Search over 12 crystals that contain lead for a formation energy of −2.61 eV/atom, to within 0.08 eV/atom. Calculations: MACE-MPA-0+D3(BJ) in MACE, one crystal at a time.

Candidates with their known mean atomic mass:

```
candidate             mean atomic mass (u)
Hf2TiSnPb4O12 (I4mm)                    77
ZrTi2Pb3O9 (P4/mmm)                     64
ZrHfTi2Pb4O12 (I4mm)                    69
GePbAs2 (Cm)                           107
SnPbO3 (Cmcm)                           75
Ti2SnPb3O9 (Cmmm)                       65
PbI2 (P3m1)                            154
Y2TiPbO6 (R32)                          53
Ti2SnPbO6 (P4/mmm)                      52
SiGe2PbO8 (Cmmm)                        42
Zn2Pb3SeS4 (R3m)                        96
Ba2TiPbO6 (Fm-3m)                       63
```

In earlier results for crystals that contain lead, a higher formation energy was mostly found together with a higher mean atomic mass. This steers the choice. The first crystal calculated is Y2TiPbO6, giving −2.85 eV/atom. That is below the target. Moved to a higher mean atomic mass with Ba2TiPbO6, at 63 u. Result: −2.62 eV/atom. Match found: this is the crystal that was looked for. Search closed.